**Which strain along a shortest lattice vector under uniaxial stress gives MoS2 (single layer) the wanted minimum direct gap**

Using PBE0@PBE in GPAW, I searched for the strain along a shortest lattice vector under uniaxial stress at which MoS2 (single layer) has a minimum direct gap of 2.778 eV, to within 0.004 eV. The geometries come from an earlier relaxation with PBE. The available runs cover -0.5, 0, +0.5 and +1 % and nothing in between.

At 0 % the result is 2.833 eV. The value is too high. With a single run I cannot tell the direction, so I make a second run at -0.5 %, which gives 2.860 eV. By a linear estimate from the last two runs, the target lies near +1.02 %. I run the closest available setting, +1 %, and get 2.780 eV. This result meets the target within the tolerance, and three runs were enough.